Among 12 crystals of space group P3m1, I searched for the one whose minimum optical phonon frequency is 70.94 cm⁻¹, with a tolerance of 4.00 cm⁻¹. I calculated the minimum optical phonon frequency for each candidate in turn using r2SCAN in VASP 6.6.1.

Since the mean atomic mass was already available for all candidates, I collected it in this table.

| candidate | mean atomic mass (u) |
|---|---|
| ZrSiC2 | 35.83 |
| Al3P2N | 26.15 |
| ScAlIn2N4 | 44.70 |
| MgCd2O3 | 49.52 |
| AlBP2 | 24.93 |
| AlIn2AsN2 | 59.93 |
| CdPbSeS | 107.66 |
| InAgAsCl | 83.27 |
| Al2GaP3 | 36.10 |
| Ga2InAsP2 | 65.19 |
| CaGaSnH | 57.38 |
| Ga2InAs3 | 79.84 |

I chose the next candidate based on earlier results for crystals of space group P3m1, where a higher mean atomic mass usually comes with a lower minimum optical phonon frequency.

The first candidate I calculated was MgCd2O3, and its minimum optical phonon frequency came out as 39.11 cm⁻¹. Because the result was too low, I looked for a lower mean atomic mass and chose Al3P2N at 26.15 u. I got 99.88 cm⁻¹. I drew a straight line through my last two results, which reaches the target at a mean atomic mass of roughly 37.28 u. I therefore chose Al2GaP3, whose mean atomic mass is 36.10 u, and got 87.44 cm⁻¹. From a linear estimate based on the last two results, the target should lie near a mean atomic mass of 49.30 u. The closest remaining candidate was ScAlIn2N4, at 44.70 u, which gave 70.12 cm⁻¹. That meets the target of 70.94 cm⁻¹ within the tolerance, so this is the crystal I wanted, found after four runs.